# A target shear modulus among crystals of space group R-3m that contain selenium

Among 12 crystals of space group R-3m that contain selenium, we look for one with a shear modulus of 18.95 GPa within 0.70 GPa, calculating the shear modulus with LDA in CP2K 2026.2 for one candidate at a time.

For each candidate, the volume per atom is already known from earlier calculations:

| candidate | volume per atom (Å³) |
|---|---|
| ZnGeSe2 | 19.4 |
| Sc2Te2Se | 25.4 |
| CdPbSe2 | 24.4 |
| Sc2Se3 | 22.6 |
| GeBi2Se4 | 24.3 |
| La2Se3 | 31.3 |
| Hg2SeS | 21.1 |
| Y2Se3 | 26.5 |
| SnSb2Te2Se2 | 27.4 |
| Cd2SeS | 20.7 |
| ZnPbSe2 | 22.2 |
| GeSb2Te2Se2 | 26.1 |

For crystals of space group R-3m that contain selenium, earlier results link a larger volume per atom to a mostly lower shear modulus, and the search relies on this link.

We begin with Hg2SeS, which gives 25.96 GPa. Since the result is too high, the next candidate has a larger volume per atom. We choose GeBi2Se4 (24.3 Å³) and obtain 18.48 GPa. The value lies within the tolerance, so this is the crystal in question and no further candidates need checking.